## The density of crystals that contain silicon and the search for a wanted value

This section follows a search among 11 crystals that contain silicon for a density of 7.87 g/cm³, within 0.10 g/cm³, in which the candidates are calculated one at a time with SevenNet-l3i5 in SevenNet. Each candidate's mean atomic mass is known beforehand, as the following table shows.

```
candidate,mean atomic mass (u)
ZrTa2Si6 (C222),69
CoNi3Si4 (Pmc2_1),43
Cd3SiO (Pm-3m),76
HfVNiPt5Si8 (Pm),93
TiCo6SiGe5 (P-6m2),61
SiGePb2O8 (Pmmm),54
Si5Ge2SnC4 (Cm),38
SiGeP2O (Cc),36
CoRuSi4 (R-3m),45
FeCo2Si6 (P-3m1),38
Ti3Mo3Si2C4 (P3m1),45
```

For crystals that contain silicon, earlier results suggest a simple guide: a higher mean atomic mass usually comes with a higher density. The choice of candidates follows this rule.

We begin with Ti3Mo3Si2C4, for which the calculation gives 6.14 g/cm³.

Being too low, this points towards a higher mean atomic mass. The candidate TiCo6SiGe5, with a mean atomic mass of 61 u, gives 7.93 g/cm³.

With this value inside the tolerance, the crystal in question has been found.